The target was a lattice parameter c of 18.58 Å for Ti3Al2Mo3C4 (P3m1), with a tolerance of 0.01 Å, and the setting to find was the pressure. All runs used PET-OMat-S in UPET. The set of settings open to calculation was 0, 2.5, 5, 7.5 and 10 GPa, and nothing else.

At 5 GPa, the first result was 18.45 Å. The result so far was too low, and pressure usually shortens the lattice parameters. That pointed to 2.5 GPa as the next setting, which gave 18.51 Å. The last two runs, joined by a straight line, pointed to about -0.4 GPa. The closest setting I could use was 0 GPa, and it gave 18.58 Å. The result was within the tolerance, which ended the search after three runs.